**Search over biaxial strain in the (111) plane for a specified Fermi velocity of MnNi3 (Cu3Au type)**

We require the biaxial strain in the (111) plane that brings the Fermi velocity of MnNi3 (Cu3Au type) to 2.37 ×10⁵ m/s (tolerance 0.01 ×10⁵ m/s). Runs were made with VASP at the PBEsol level. For this study, calculations are possible at -0.5, 0, +0.5 and +1 % and at no other setting.

Starting at 0 %, the value obtained is 2.32 ×10⁵ m/s. That is too low. To establish the direction, a second run at +1 % was made, giving 2.37 ×10⁵ m/s. This meets the target of 2.37 ×10⁵ m/s within tolerance. The search is complete after two runs.